# Finding the biaxial strain in its plane that gives GeSe (single layer) a desired minimum direct gap

At which biaxial strain in its plane does the minimum direct gap of GeSe (single layer) come to 2.444 eV, within a tolerance of 0.004 eV? To answer this, a series of PBE calculations was run in GPAW 26.7.0. Calculations are available only at -1, -0.5, 0, +0.5 and +1 %, so the answer can be given only in terms of these settings.

Starting at −1 %, the first run returns 2.528 eV. With the first run at one end of the range producing a value that was too high, only settings lying on one side were left to examine. Of these, −0.5 % came next, and the result was 2.509 eV. A linear estimate based on the last two runs puts the target near +1.21 %. Since the closest setting available is +1 %, the run is made there, with a result of 2.447 eV. This falls within the tolerance around the target of 2.444 eV, so the search closes after three runs.